Among 15 crystals of three elements, we seek one whose mean nearest-neighbour distance equals 1.6737 Å within 0.0300 Å, evaluating the candidates one after another with PBE in CP2K. The candidates and their known mean atomic mass are listed below.

| candidate | mean atomic mass (u) |
|---|---|
| ZrCoP (half-Heusler) | 60 |
| Li2AuSn (F-43m) | 82 |
| LiNbS3 (R-3c) | 39 |
| SiGeO4 (P-3m1) | 27 |
| FeSeS (P2_12_12) | 56 |
| TaMoAs2 (P2_1/m) | 107 |
| Ti2InS3 (P-3m1) | 51 |
| Cd3AsP (Cmme) | 89 |
| WMo2N3 (P6_3/mmc) | 70 |
| Cr3Mo3Si2 (R32) | 63 |
| Pb5SeS4 (C2/m) | 124 |
| CuAuGe2 (Pmn2_1) | 101 |
| LaHS (P4/nmm) | 57 |
| LaCu2Si (R-3m) | 74 |
| Si3Ge3Sn4 (R3m) | 78 |

For crystals of three elements, earlier results indicate that the mean nearest-neighbour distance is mostly larger where the mean atomic mass is higher, and the search made use of this.

The first calculation, for WMo2N3, yields 2.1699 Å. With the result too high, the search moves to SiGeO4, whose mean atomic mass of 27 u is lower, and obtains 1.6622 Å. Since this result lies within the tolerance, the crystal is the one sought, and no further candidates were needed.